**A search among crystals of four elements for a given formation energy**

We searched among 13 crystals of four elements for one with a formation energy of −2.748 eV/atom, within 0.100 eV/atom, calculating the formation energy with r2SCAN in VASP for one candidate at a time.

Values of the volume per atom for all candidates are available from earlier calculations and are listed below.

```
candidate   structure  volume per atom (Å³)
ZrSi2GeO8          Pm                  9.40
Sc2CuAgS4      P222_1                 22.43
GaCuSiO4         C2/m                 10.18
CuHgSeS          P3m1                 22.88
TiTa2WSi4        Pmm2                 15.30
GaInAsP        Pmn2_1                 24.18
NaMoO3F        P2_1/m                 13.38
HfTiWSi6           P2                 14.37
CuAuBiSb         P3m1                 22.44
Ca2NiWO6         I4/m                 11.52
ZrPt2SnS8        C2/m                 21.88
Ta2NbCr3N6       P31m                 11.93
Zn2Hg2SnS5       Imm2                 23.84
```

Among crystals of four elements, earlier results indicate that a larger volume per atom is mostly accompanied by a higher formation energy. This relation was used to select the next candidate. The first candidate, Ta2NbCr3N6, gives a formation energy of −0.750 eV/atom. This is above the target, so we turned to a crystal with a smaller volume per atom, namely ZrSi2GeO8 (9.40 Å³), which gives −2.718 eV/atom. The crystal thus meets the target of −2.748 eV/atom within the tolerance and is the one the search was aimed at.